The lattice parameter c of BaHfAl2O6 (P4/mmm) depends on the pressure, and PBEsol runs in the unnamed plane-wave code are used to find where it reaches 7.3427 Å, within 0.0100 Å. The workflow accepts 0, 5, 10 and 20 GPa as settings and no others.

At 0 GPa, the first run yields 7.4326 Å.

The result is too high, and because pressure usually shortens the lattice parameters, the search moves to 10 GPa. This run gives 7.3142 Å.

The target lies between the results at 0 GPa and 10 GPa, so the next run is at 5 GPa, between them. It gives 7.3696 Å.

Between 5 GPa and 10 GPa the result passes the target of 7.3427 Å, but both values stay outside the tolerance and no further setting is available. The best result is 7.3696 Å, at 5 GPa. A straight line through the two results reaches the target at about 7.4 GPa.